At which share of In replaced by Al does the density of InAs (zinc blende) reach 4.299 g/cm³, within 0.090 g/cm³? We answer this with calculations using r2SCAN in VASP. Only the following settings can be used in a run: 0, 25, 50, 75 and 100 %.

The first setting tried is 25 %, which gives 5.173 g/cm³. The result is too high, and one point does not give a direction. A second run at 50 % gives 4.753 g/cm³. A straight line through the last two runs reaches the target at about 77 %. The nearest available setting is 75 %, and it gives 4.263 g/cm³. This result is within the tolerance, and the search ends after three runs.

For reference, the runs described so far are given below in the order of calculation.

| share replaced (%) | density (g/cm³) |
|---|---|
| 25 | 5.173 |
| 50 | 4.753 |
| 75 | 4.263 |